## Screening crystals of space group Cm for maximum zone-centre phonon frequency without LO shift

This entry seeks, among 15 crystals of space group Cm, one with a maximum zone-centre phonon frequency without LO shift of 805.6 cm⁻¹, within 30.0 cm⁻¹. The maximum zone-centre phonon frequency without LO shift is calculated for one candidate at a time with GFN1-xTB in tblite 0.8.0.

Each candidate's volume per atom, taken from earlier calculations, is shown in the following table.

| candidate | volume per atom (Å³) |
|---|---|
| Si5Ge3Sn2 | 24.20 |
| InB5As3N3 | 11.75 |
| Al7AsP6 | 21.46 |
| Ga5SbAs4 | 25.00 |
| B4PN3 | 7.43 |
| Al8AsP7 | 21.45 |
| Ga4SbAs4P | 24.49 |
| HfTaSi8C10 | 12.01 |
| In5As3P2 | 27.41 |
| Ga4SbAsP2 | 24.30 |
| Ti5WC3 | 12.26 |
| Al4SbP3 | 22.05 |
| In3AsP2 | 27.03 |
| Si2Ge3C5 | 12.14 |
| HfSi4C5 | 12.17 |

Among crystals of space group Cm, a larger volume per atom has mostly gone with a lower maximum zone-centre phonon frequency without LO shift in earlier results, and the search uses this to choose.

The search opens with Al8AsP7, whose maximum zone-centre phonon frequency without LO shift comes out as 389.1 cm⁻¹.

The value is below the target. A candidate with a smaller volume per atom, Ti5WC3 at 12.26 Å³, gives 646.2 cm⁻¹.

Since the result falls short of the target, B4PN3 follows, its volume per atom being smaller at 7.43 Å³. The result is 1052.6 cm⁻¹.

Joining the two latest results by a straight line points to a volume per atom of roughly 10.37 Å³. InB5As3N3, with 11.75 Å³, is nearest among those left and yields 1265.3 cm⁻¹.

With InB5As3N3, the result moves the wrong way, which shows that volume per atom alone does not decide the outcome. Since the result exceeds the target, Si2Ge3C5 follows, its volume per atom being larger at 12.14 Å³. The result is 908.0 cm⁻¹.

With the result too high, HfSi4C5 is chosen for its larger volume per atom of 12.17 Å³. It returns 818.1 cm⁻¹.

That value meets the target of 805.6 cm⁻¹, so this crystal is the one looked for.